Crystals that contain molybdenum screened for a prescribed effective electron mass

This section describes a search among 12 crystals that contain molybdenum for an effective electron mass of 0.903 mₑ, with a tolerance of 0.040 mₑ. Calculations are performed with r2SCAN in the unnamed code, one candidate at a time.

Below, each candidate is listed with its band gap from earlier calculations.

```json
[
  {"candidate": "MoTeO6 (P4cc)", "band gap (eV)": 0.8},
  {"candidate": "MoGeH2O6 (R-3)", "band gap (eV)": 1.8},
  {"candidate": "Ga2MoO6 (P4_2/mnm)", "band gap (eV)": 1.0},
  {"candidate": "CsLiMoS4 (F-43m)", "band gap (eV)": 1.8},
  {"candidate": "Ba3MoO6 (C2/m)", "band gap (eV)": 2.4},
  {"candidate": "MoTe3O12 (P4/m)", "band gap (eV)": 1.5},
  {"candidate": "K3MoI6 (Fm-3m)", "band gap (eV)": 2.1},
  {"candidate": "W3MoO12 (P4)", "band gap (eV)": 1.1},
  {"candidate": "MoSeO6 (Cmmm)", "band gap (eV)": 0.5},
  {"candidate": "MoBiF6 (R-3)", "band gap (eV)": 2.3},
  {"candidate": "MoTeO6 (Cmmm)", "band gap (eV)": 1.4},
  {"candidate": "K4MoCO6 (C2)", "band gap (eV)": 0.8}
]
```

Earlier results for crystals that contain molybdenum show that those with a larger band gap mostly have a larger effective electron mass. This is used to guide the choice of candidates. For K3MoI6, the first candidate, the calculated effective electron mass is 0.589 mₑ. The last result falls short of the target. A candidate with a larger band gap is therefore calculated: Ba3MoO6 (2.4 eV), which yields 0.879 mₑ. Since 0.879 mₑ, obtained for Ba3MoO6, is within the accepted tolerance, Ba3MoO6 is taken as the result of the search.